### Finding the share of I replaced by Br that gives Cs4ZrHfI12 (R-3m) a wanted volume per atom

At which share of I replaced by Br does the volume per atom of Cs4ZrHfI12 (R-3m) reach 34.9 Å³, within 0.3 Å³? This is answered with PBEsol calculations in the unnamed code. Only the following settings can be run: 0, 33.3, 41.7, 91.7 and 100 %.

A first calculation at 91.7 % gives 35.7 Å³. The value is above the target. With a single point the direction is not yet known, so we try 41.7 % next and get 39.8 Å³.

That moved away from the target. Going the other way, to 100 %, gives 34.9 Å³. This is within the tolerance, so the search stops here.